### ZrHf3O8 (P-42m): share of Hf replaced by Ti required for a specified formation energy

This search looks for the share of Hf replaced by Ti that brings the formation energy of ZrHf3O8 (P-42m) to -3.433 eV/atom, to within 0.020 eV/atom, using PBEsol calculations in GPAW. The set of permitted settings is limited to 0, 33.3, 66.7 and 100 %.

The first run, at 0 %, gives -3.525 eV/atom. With the first run at an end of the range and its value too low, only one direction is left to explore. The workflow continues with 66.7 %: -3.304 eV/atom. The linear estimate from the last two runs is about 28 %. The run at 33.3 %, the closest available setting, gives -3.423 eV/atom. The result matches the target -3.433 eV/atom within the tolerance, so no further runs are needed.